**Finding the pressure that gives Li2Te (antifluorite) its wanted band gap**

At which pressure does the band gap of Li2Te (antifluorite) reach 3.01 eV, within 0.01 eV? Calculations with PBE in SIESTA 5.4.2 answer this. The available runs use 0, 0.5, 1 and 1.5 GPa, and nothing lies in between.

The first run, at 1.5 GPa, gives 2.96 eV. The search starts at the end of the available range, but the value there is too low. As a result, every remaining candidate lies on one side, and 0.5 GPa comes next. It yields 3.05 eV.

A linear estimate from the last two runs puts the target near 0.94 GPa. We run the nearest available setting, 1 GPa, and obtain 3.01 eV. The result falls within the tolerance, which completes the search.